Using MACE 0.3.16 with MACE-MPA-0, candidates from 15 crystals that contain tin are calculated one by one until one has a formation energy of −2.241 eV/atom within 0.090 eV/atom.

The volume per atom of each candidate is known from earlier calculations, as listed below.

| candidate | volume per atom (Å³) |
|---|---|
| Si4GeSn2PbO16 (Cm) | 10.13 |
| Li9Sn4 (P6_3/mmc) | 19.01 |
| ScPtSn2 (P4/mmm) | 20.50 |
| Mg2HfSnO6 (P4/mmm) | 13.19 |
| NiCu2Sn (F-43m) | 13.82 |
| Si20Sn3C (P3m1) | 21.12 |
| Si3Sn (R3m) | 23.97 |
| Si4GeSn3 (Cm) | 25.87 |
| Cu3Sn (P6_3/mmc) | 14.50 |
| Cu2AgAuSn2 (I4mm) | 18.85 |
| CuRu2Sn (Heusler) | 15.00 |
| FeCoSn2 (P2/m) | 17.41 |
| LiHgSn (P6_3/mmc) | 22.77 |
| HfSnO4 (Pmmn) | 11.47 |
| Ge3Sn2C3 (P3m1) | 17.33 |

The choice is guided by earlier results for crystals that contain tin: where the volume per atom is larger, the formation energy is mostly higher too.

For HfSnO4, the first candidate, the formation energy is −2.661 eV/atom. Below target, so the search moves to a larger volume per atom: Mg2HfSnO6 at 13.19 Å³ gives −2.200 eV/atom. The search ends here, after two runs: this crystal meets the target, −2.241 eV/atom.